A search over share of W replaced by Ta for the wanted lattice parameter a of WS2 (single layer)

Which share of W replaced by Ta brings the lattice parameter a of WS2 (single layer) to 3.18 Å? We accept anything within 0.01 Å. To find out, we run r2SCAN in GPAW. Nothing between the listed points is computed. The available settings are 0, 33.3, 66.7 and 100 %.

We start at 33.3 %. The result is 3.25 Å. The result is too high. We need a second point to see the trend. At 66.7 % we get 3.29 Å. Wrong direction. The next run is at 0 %, on the other side. The result is 3.18 Å. This is close enough to 3.18 Å. We are done, after three runs.

Here are all the runs from above, in the order they were made.

```
share replaced (%)  a (Å)
33.3                 3.25
66.7                 3.29
0                    3.18
```